### Search over biaxial strain in the (001) plane for a target mean nearest-neighbour distance of Sr2TiRuO6 (P4/mmm)

The mean nearest-neighbour distance of Sr2TiRuO6 (P4/mmm) was to be brought to 2.1172 Å, within 0.0006 Å, by choice of the biaxial strain in the (001) plane. The runs used PBE in Quantum ESPRESSO. No runs were possible between or beyond the listed settings, which were -0.75, 0, +0.75 and +1.5 %.

The search began at 0 %, which gave 2.1184 Å. With the value so far too high, the search moved to the side indicated by the physics, because stretching a crystal usually moves its atoms apart. The run at -0.75 % gave 2.1152 Å. The search stopped here with no setting inside the tolerance. The target, 2.1172 Å, lay between the results of the adjacent settings -0.75 % and 0 %, and neither was within the tolerance. Of the two, 0 % was closer, with 2.1184 Å. A straight line between the results met the target at about -0.28 %.